Calculations with optB86b-vdW in VASP determine at which number of layers the minimum direct gap of MoSe2 (R3m) comes to 1.344 eV within 0.010 eV. A preceding relaxation with PBE+D3(BJ) provides the crystal structures used here. The available settings are limited to 1, 2, 3 and 4 layers.

The first run, at 2 layers, gives 1.485 eV.

Since one run alone does not reveal the direction and the value is too high, we try 1 layer next and obtain 1.561 eV.

We switch to the opposite side with a run at 4 layers, because the last step moves away from the target. The result is 1.340 eV.

This lies within the tolerance of the target, and the search ends here.

We summarize all of these runs in the table below, listed in the order in which they ran.

```
layers  minimum direct gap (eV)
2                         1.485
1                         1.561
4                         1.340
```